### Adjusting thickness of a hydrogen-capped film with (110) faces to reach a target band gap for SiGe (zinc blende)

Search over thickness of a hydrogen-capped film with (110) faces for SiGe (zinc blende): the band gap should come to 3.6 eV within 0.1 eV. Calculations: PBE0@PBE, GPAW 26.7.0. Structures were relaxed beforehand with PBEsol. Only the settings 3.9, 7.8, 11.8 and 15.7 Å are open for runs.

Initial setting 15.7 Å gives 2.1 eV.
First run at an extreme setting: the value is too low. All remaining settings lie on one side of it. Next is 11.8 Å, with a result of 2.2 eV.
Right direction, not far enough. Next at 7.8 Å: 2.5 eV.
Still short of the target. Going further, to 3.9 Å, gives 3.5 eV.
This meets the target within the tolerance, and no further runs are needed.